Volume per atom of LaAlO3 (cubic perovskite) as a function of biaxial strain in the (001) plane

The task for LaAlO3 (cubic perovskite) is to find the biaxial strain in the (001) plane that brings its volume per atom to 11.284 Å³, within 0.020 Å³, using CHGNet 0.3.0 calculations in the chgnet package. Only 0, +0.8, +1.6 and +2.4 % are available as settings for the runs.

A first run is made at 0 % and gives 11.078 Å³. Because stretching a crystal usually gives it more volume, a value that is too low means stepping toward +1.6 %. Result: 11.284 Å³. That is within tolerance, so the search stops here.